For TaNbCo4 (R-3m), the biaxial strain in the (0001) plane giving a density of states near the Fermi level of 1.553 states/eV per atom, within 0.004 states/eV per atom, was sought. The runs used AM05 in SIESTA. The geometries used here came from an earlier relaxation with PBEsol. Runs were available for 0, +1.5, +3 and +4.5 %, and only for these.

Starting at 0 %, the calculation returned 1.466 states/eV per atom. With the first run at the end of the range and its value too low, only one direction was left to search. The run at +1.5 % followed and returned 1.501 states/eV per atom.

The last step went the right way but not far enough, so +3 %, further on, was run next. It gave 1.532 states/eV per atom. A straight line through the last two runs reached the target at about +4.0 %. The nearest available setting was +4.5 %, which gave 1.555 states/eV per atom. Since this met the target within the tolerance, the search was complete after four runs.